At what share of Sn replaced by Pb does CsSnI3 (cubic perovskite) have a lattice parameter a of 6.1844 Å, within 0.0050 Å? Calculations with PBEsol in VASP answer this. Runs exist for 0, 25, 50, 75 and 100 % only.

At 0 %, the starting point, the result is 6.1600 Å.

Too low a value at the very first setting, which lies at one end of the range, leaves settings on one side only. Of these, 25 % is tried next and gives 6.1857 Å. The search is complete after two runs, since the result lies within the tolerance.